Dependence of the density of Al2NiRh (P4/mmm) on pressure, with a search for a set value

The aim is to find the pressure that brings the density of Al2NiRh (P4/mmm) to 7.198 g/cm³ within 0.010 g/cm³, using PBEsol calculations performed in GPAW 26.7.0. The available runs are restricted to the settings 0, 1.5, 3, 4.5 and 6 GPa.

Starting at 0 GPa, the calculation returns 7.120 g/cm³. The last value was too low. Because pressure raises the density, the search continued at 3 GPa, where the value is 7.230 g/cm³.

Drawing a straight line through the two most recent results gives about 2.1 GPa for the target. The run at 1.5 GPa, the nearest available setting, gives 7.175 g/cm³. The results for 1.5 GPa and 3 GPa enclose the target of 7.198 g/cm³, but both miss it by more than the tolerance, and no other setting lies between them. The best available result is 7.175 g/cm³, for 1.5 GPa. A linear estimate puts the target at about 2.1 GPa.